This search looks among 10 crystals of space group P3m1 for one whose bulk modulus is 165 GPa within 5 GPa, calculating candidates one by one with PET-MAD-S 1.6 in UPET 0.3.1.

The volume per atom of each candidate is known from earlier calculations and is listed in the following table.

```json
[
  {"candidate": "ZnCdSeS", "volume per atom (Å³)": 24.05},
  {"candidate": "AlGa3In2Sb6", "volume per atom (Å³)": 31.00},
  {"candidate": "AlGaIn2N4", "volume per atom (Å³)": 13.17},
  {"candidate": "Mg3Hg3Te4Se2", "volume per atom (Å³)": 32.18},
  {"candidate": "TaVN", "volume per atom (Å³)": 11.86},
  {"candidate": "ZrCdN2", "volume per atom (Å³)": 13.86},
  {"candidate": "ScGa5N6", "volume per atom (Å³)": 11.87},
  {"candidate": "MgSnN2", "volume per atom (Å³)": 14.09},
  {"candidate": "YSc2In3N6", "volume per atom (Å³)": 12.44},
  {"candidate": "Hg6SeS5", "volume per atom (Å³)": 26.73}
]
```

Previous results for crystals of space group P3m1 suggest that their bulk modulus mostly falls as the volume per atom rises, being lower where the volume per atom is larger. This relation guided which candidates were tried.

Starting with AlGa3In2Sb6, the calculated bulk modulus is 46 GPa. The value falls short of the target, so the next candidate has a smaller volume per atom. This is MgSnN2, with 14.09 Å³, and it gives 126 GPa. To raise the result, we choose a crystal with a smaller volume per atom, ScGa5N6 at 11.87 Å³, which gives 177 GPa. Following a linear estimate of about 12.39 Å³ for the volume per atom, we choose YSc2In3N6, the closest remaining candidate at 12.44 Å³, and obtain 181 GPa. Against the rule of thumb, the step to YSc2In3N6 moved the result away from the target. The volume per atom is therefore not all that matters, and we carry on. With the result too high, the search moves to ZrCdN2, whose volume per atom of 13.86 Å³ is larger, and obtains 166 GPa. This is the crystal that was sought, and the search ends here.